# Selection among crystals that contain caesium by Young's modulus

Which of 11 crystals that contain caesium has a Young's modulus of 43.2 GPa, within 2.0 GPa? The Young's modulus is calculated with PET-OMAD-S in UPET 0.3.1, one candidate at a time. Earlier calculations have already determined the volume per atom of each candidate. These values are listed here.

| candidate | volume per atom (Å³) |
|---|---|
| CsLaAsCl (R3m) | 34.3 |
| CsScSe2 (R-3m) | 28.0 |
| CsSnI2Cl (P4/mmm) | 41.4 |
| CsCaIBr2 (P4/mmm) | 38.8 |
| Cs3KI2Cl2 (I4/mmm) | 46.9 |
| Cs2InAgI6 (P4/mmm) | 40.3 |
| CsGeI3 (cubic perovskite) | 39.7 |
| CsCdF3 (cubic perovskite) | 17.8 |
| CsSnP (P6_3mc) | 32.4 |
| CsBi (P4/mmm) | 38.0 |
| Cs2InAgBr3Cl3 (Cmmm) | 30.8 |

For crystals that contain caesium, earlier results suggest that a larger volume per atom usually comes with a lower Young's modulus, so the choice follows that trend.

1. We start with CsCdF3, which gives 67.8 GPa.
2. A candidate with a larger volume per atom should bring the value down. The next one is CsScSe2, whose volume per atom is 28.0 Å³, and it gives 63.5 GPa.
3. The result is above the target. The next candidate should have a larger volume per atom, and CsBi (volume per atom 38.0 Å³) gives 43.1 GPa.

Its result lies within the tolerance, so this is the crystal that was looked for.